### Searching crystals that contain cobalt for a target maximum zone-centre phonon frequency without LO shift

The aim is to find, among 16 crystals that contain cobalt, one whose maximum zone-centre phonon frequency without LO shift comes to 447.64 cm⁻¹, within 10.00 cm⁻¹. I ran MACE-MPA-0 in MACE 0.3.16 for one candidate at a time.

I already had the mean atomic mass of each candidate. The list follows.

```
candidate     structure  mean atomic mass (u)
FeCo2Ni4Au         Pmm2                    76
Co3Pt2W5         P4/mmm                   149
TiAlCoIr           Pmmm                    82
NbCo          CsCl type                    76
CrCoAs2          Pmc2_1                    65
Hf4CoCu            C2/m                   139
Co2NiCu          P4/mmm                    60
CoNiRu2Si8         C2/m                    45
CoPt2RuSi8         P4mm                    65
Ga2Fe3Co3Ag2       P4mm                    70
FeCo2Ni2           C2/m                    58
Al3CoAg2           P3m1                    59
MgCoGe2N4            Cm                    36
CoAgAs4            R-3m                    78
NbCoRu2          P4/mmm                    88
MgCo6Sn6         P6/mmm                    84
```

Earlier results show that, among crystals that contain cobalt, a higher mean atomic mass mostly goes with a lower maximum zone-centre phonon frequency without LO shift. This guided which candidate I tried next. The search began with Hf4CoCu, which gave a maximum zone-centre phonon frequency without LO shift of 151.94 cm⁻¹. The result was below the target, so the next run was TiAlCoIr, with its lower mean atomic mass of 82 u. It gave 344.76 cm⁻¹. From a linear estimate through the last two results, the target lies near a mean atomic mass of 52 u. The closest remaining candidate is FeCo2Ni2, at 58 u. It gave 242.27 cm⁻¹. Against the rule of thumb, FeCo2Ni2 took the value further from the target. The mean atomic mass evidently does not decide everything, but I continued the search. Since the result was too low, the next candidate needed a lower mean atomic mass. I chose MgCoGe2N4, with 36 u, and got 784.73 cm⁻¹. A linear estimate from the last two results points to a mean atomic mass of about 50 u. Among those left, CoNiRu2Si8 with 45 u comes closest, and its result was 443.56 cm⁻¹. With this result within the tolerance, the search is over after five runs, and this is the crystal I was after.